The aim here is to find the biaxial strain in the (11-20) plane that gives CdTe (wurtzite) a band gap of 0.697 eV, within 0.005 eV. I ran the calculations with PBEsol in VASP. The available settings are -2, -1, 0, +1 and +2 %. No runs are possible between or beyond these values.

I began with a run at 0 % and got 0.684 eV. The result lies below the target, but one run says nothing about the direction, so I added a run at -2 %. That gave 0.708 eV. A linear estimate from the last two runs points to about -1.1 %. I used -1 %, the closest available setting, and it gave 0.696 eV. Since this lies within the tolerance, no further runs were needed. The search took three runs in total.